Calculations with PBEsol in VASP locate the strain along [001] under uniaxial stress that brings the uniaxial stress of Sr2RuSnO6 (I4/m) to 2.09 GPa, within 0.40 GPa. Values exist only at -1.6, -0.8, +0.8 and +1.6 %, with no intermediate settings.

The search starts at -1.6 %, with -4.15 GPa.

With the current value too low, the search moves to +0.8 %, because more stretching needs more tensile stress. This setting gives 1.81 GPa.

This is within the tolerance of the target, and the search ends.